# Matching a target band gap within crystals that contain boron

We are looking for a crystal among 13 crystals that contain boron with a band gap of 4.2 eV, give or take 0.1 eV. Each candidate is calculated in turn with LDA in SIESTA. The crystal structures had been relaxed with r2SCAN+rVV10 before these calculations. Here are the candidates with their known mean atomic mass:

| candidate | mean atomic mass (u) |
|---|---|
| InBPN (Amm2) | 42.7 |
| AlBN2 (Aem2) | 16.5 |
| B6AsN5 (R32) | 17.5 |
| AlBN2 (Pmma) | 16.5 |
| Al3B3Sb2N4 (P3m1) | 34.4 |
| In3B3P2N4 (P3m1) | 41.2 |
| BN (P-6m2) | 12.4 |
| GaBN2 (Aem2) | 27.1 |
| In2B4Sb3N3 (P3m1) | 56.7 |
| AlB5Sb2N4 (P3m1) | 31.7 |
| ScBN2 (Pmma) | 20.9 |
| Ga3B3P2N4 (P3m1) | 30.0 |
| Al3B4N7 (Cm) | 15.9 |

To choose among the candidates, we lean on earlier results for crystals that contain boron. In those, a higher mean atomic mass mostly came with a smaller band gap.

1. First up is Al3B3Sb2N4, with a band gap of 0.0 eV.
2. That is too low. The next candidate, BN, has a lower mean atomic mass (12.4 u) and gives 4.2 eV.

This is close enough to the target of 4.2 eV, so the search ends with this crystal after two runs.